**Tuning the longitudinal speed of sound of MgSe (rock salt) through the share of Se replaced by Te**

Calculations with PBEsol in VASP are used to find the share of Se replaced by Te at which MgSe (rock salt) has a longitudinal speed of sound of 5.32 km/s, to within 0.05 km/s. The choice is limited to 0, 16.7, 66.7, 83.3 and 100 %, because runs were possible only at these settings.

The first run, at 83.3 %, gives 4.51 km/s. Because the value is too low and one run gives no direction, a second calculation is done at 66.7 %. The result is 4.65 km/s.

The last step was in the right direction but too short. Continuing to 0 % gives 5.42 km/s. Since the results at 0 % and 66.7 % are on opposite sides of the target, 16.7 % is tried next and gives 5.17 km/s. Settings 0 % and 16.7 % are neighbours, and their results bracket 5.32 km/s. Since neither result falls within the tolerance, no setting was found. The closest result, 5.42 km/s, belongs to 0 %. A linear estimate places the target at about 7 %.